## Finding the strain along [110] under uniaxial stress that gives BP (zinc blende) a target transverse strain

We search for the strain along [110] under uniaxial stress at which the transverse strain of BP (zinc blende) reaches 0.32 % within 0.03 %, computing each run with GFN1-xTB in tblite 0.8.0. We restrict the calculations to the settings -2, -1, +1 and +2 %, since the setup admits no others.

The first run, at +1 %, gives -0.17 %. The current value is too low. Since a crystal that is stretched in one direction usually shrinks across it, the search moves to -1 %, which gives 0.16 %. A linear estimate from the last two runs places the target near -2.0 %. We run at -2 %, the closest setting available, and obtain 0.33 %. The target is met at -2 %, with 0.33 %. In total we use three runs.